This page records a search among 13 crystals that contain silicon for a maximum zone-centre phonon frequency without LO shift of 466 cm⁻¹, within 10 cm⁻¹. Each candidate is calculated in turn with PBEsol in CP2K. Values of mean nearest-neighbour distance, known for each candidate from previous calculations, are summarised in the following table.

```
candidate	structure	mean nearest-neighbour distance (Å)
PtSi	Pnma	2.430
Hf2Si3Ge	C2	2.651
SiGeSnO6	P2	1.704
HfSiSe	P4/nmm	2.679
TaNiSi	half-Heusler	2.429
TiCoSi	half-Heusler	2.391
ZnCu2SiSe2S2	C2	2.257
NiRuSi4	P4/mmm	2.363
Ni3RuSi3Ge	R3	2.381
SiSn3O8	R-3	1.920
RuMoSi	half-Heusler	2.503
SiGe	Pmma	2.402
WSi2	I4/mmm	2.599
```

Previous calculations on crystals that contain silicon mostly show a lower maximum zone-centre phonon frequency without LO shift for those with a larger mean nearest-neighbour distance. The search was guided accordingly. The search is started with HfSiSe. Its maximum zone-centre phonon frequency without LO shift is found to be 336 cm⁻¹. The result is below the target. RuMoSi, whose mean nearest-neighbour distance is smaller (2.503 Å), is calculated next, and 319 cm⁻¹ is obtained. For RuMoSi, the value moved away from the target, contrary to the rule of thumb. The mean nearest-neighbour distance is therefore not the only factor, and the search goes on. Since the value is too low, a smaller mean nearest-neighbour distance is looked for. ZnCu2SiSe2S2 (2.257 Å) is chosen and gives 466 cm⁻¹. This crystal matches the target of 466 cm⁻¹ within the tolerance and is taken as the result of the search.